The question is which of 11 crystals of space group Cmc2_1 has an electronic permittivity of 2.1 within 0.2. To answer it, we calculate the electronic permittivity with PBE in the unnamed code, taking the candidates one by one.

The following table summarises the band gap for all candidates, as obtained in earlier calculations.

```
candidate  band gap (eV)
B3P2N                1.7
B3PN2                3.1
SrMgF4               6.7
SrMgH4               2.7
Ga3PN2               1.6
Al3As2P              1.8
Sc3BN4               0.8
NaGe2N3              2.3
SrMgCl4              4.9
Al3BN4               3.7
Al2BN3               4.7
```

Our choice is guided by earlier results for crystals of space group Cmc2_1, in which a larger band gap mostly went along with a lower electronic permittivity. Beginning with Al3As2P, we find an electronic permittivity of 9.0. As the last result is too high, we pick SrMgF4, whose band gap of 6.7 eV is larger, and find 2.1. The result lies close enough to the target of 2.1, and this crystal is therefore the one sought.